The question was at which shear strain between [001] and [110] the maximum zone-centre phonon frequency without LO shift of C (diamond) reaches 1360 cm⁻¹, within 2 cm⁻¹. I answered it with r2SCAN+D3(BJ)-ATM calculations in the unnamed plane-wave code. For the setting itself, the options are limited to 0, +1.12, +2.25 and +3.38 %.

Starting at 0 %, the calculation gave 1328 cm⁻¹. Because the starting run was at the edge of the settings and fell short, the candidates narrowed to one side. Running +2.25 % gave 1359 cm⁻¹. That was close enough, so the search ended after two runs.